### Matching a target elastic constant C12 among crystals with the cubic perovskite structure

This search looked for a crystal among 11 crystals with the cubic perovskite structure whose elastic constant C12 came to 87.56 GPa within 6.00 GPa, calculating each candidate in turn with PBE in GPAW. Values of the mean nearest-neighbour distance, taken from earlier calculations, were available for all candidates and are listed below.

```
candidate  mean nearest-neighbour distance (Å)
TiGeO3                                  2.1021
CsPbCl3                                 3.0972
CsPbI3                                  3.4680
CrPbO3                                  2.1008
SnSiO3                                  2.0122
HfSnO3                                  2.2495
CsPbF3                                  2.6505
KCdCl3                                  2.8378
CsPbBr3                                 3.2516
RbSnBr3                                 3.1832
AlInO3                                  2.0162
```

Earlier results for crystals with the cubic perovskite structure had shown that those with a larger mean nearest-neighbour distance mostly had a lower elastic constant C12. This guided the choice of candidates.

1. The search started with KCdCl3, for which the result was 18.78 GPa.
2. This was too low, so a crystal with a smaller mean nearest-neighbour distance came next: HfSnO3, with 2.2495 Å. It gave 85.93 GPa.

This crystal met the tolerance, and the search stopped after two runs.